I want the biaxial strain in the (001) plane at which the mean nearest-neighbour distance of GaIn2Se3 (C2/m) reaches 2.5664 Å, within 0.0020 Å. I calculate it with PBE+D3(BJ) in VASP 6.6.1. Only -4.5, -3, -1.5 and 0 % can be computed, so I stay with those.

The first run, at -4.5 %, gives 2.5564 Å. So far the result is too low. I know that stretching a crystal usually moves its atoms apart. That points to -3 %, and there I got 2.5675 Å. Done. -3 % gives 2.5675 Å, close enough to 2.5664 Å.